The band gap of crystals of space group P4/nmm that contain sulfur: a screening study

The task is to find, among 11 crystals of space group P4/nmm that contain sulfur, one with a band gap of 4.00 eV, within 0.08 eV. Candidates are calculated one after another with HSE06@PBE in GPAW 26.7.0. The crystal structures used here had been relaxed beforehand with PBEsol. The following table lists the candidates together with their known mean atomic mass.

| candidate | mean atomic mass (u) |
|---|---|
| LaAgSO | 74 |
| SrAgSF | 62 |
| RbLiS | 41 |
| Pb2SeS | 131 |
| CsNaS | 63 |
| ZrSO | 46 |
| LaSBr | 84 |
| CsRbSCl6 | 51 |
| LaSCl | 69 |
| RbNaS | 47 |
| LaSF | 63 |

Among crystals of space group P4/nmm that contain sulfur, a higher mean atomic mass has mostly gone with a smaller band gap in earlier results. This guides which candidate to try next.

1. The search begins with Pb2SeS, for which the band gap is 0.56 eV.
2. This is too low, so we move to a crystal with a lower mean atomic mass: RbLiS, with 41 u. It gives 3.99 eV.

This crystal therefore meets the target of 4.00 eV, and the search is complete.